**Data for BaS (rock salt): mean nearest-neighbour distance against pressure**

At which pressure does the mean nearest-neighbour distance of BaS (rock salt) reach 3.156 Å, within 0.006 Å? This is determined by calculations with WC in SIESTA. No settings other than 0, 1.5, 3 and 6 GPa were considered in the calculations.

The search is started at 1.5 GPa, where 3.137 Å is obtained.

The next run used 0 GPa, which gave 3.166 Å. This setting was chosen on the side indicated by physics, since pressure usually brings the atoms closer together and the preceding value was too low.

Although 3.156 Å is bracketed by the results for 0 GPa and 1.5 GPa, which are neighbouring settings, neither result is close enough to it. No finer setting is available. The best result is 3.166 Å, for 0 GPa, and linear interpolation puts the target at about 0.5 GPa.